## Birefringence of AlGaIn2O6 (P-6m2) as a function of strain along [0001] under uniaxial stress

The aim is to find the strain along [0001] under uniaxial stress at which AlGaIn2O6 (P-6m2) has a birefringence of -0.0093 within 0.0006, using PBEsol calculations in VASP 6.6.1. Runs are available only at 0, +0.75, +1.5 and +2.25 %.

Run 1 at 0 %: -0.0219.

The first result, obtained at the outermost setting, is under the target. All remaining settings therefore lie in one direction, and the next run, with +0.75 %, gives -0.0194.

The step helped but did not suffice. At +1.5 %, further along, the result is -0.0170.

The change was in the right direction but too small. Going further, to +2.25 %, gives -0.0097.

The result matches the target of -0.0093 within the tolerance, so the search stops after four runs.

The runs described above are summarized below in chronological order.

\begin{tabular}{lr}
\hline
strain (\%) & birefringence, extraordinary less ordinary index \\
\hline
0 & -0.0219 \\
0.75 & -0.0194 \\
1.5 & -0.0170 \\
2.25 & -0.0097 \\
\hline
\end{tabular}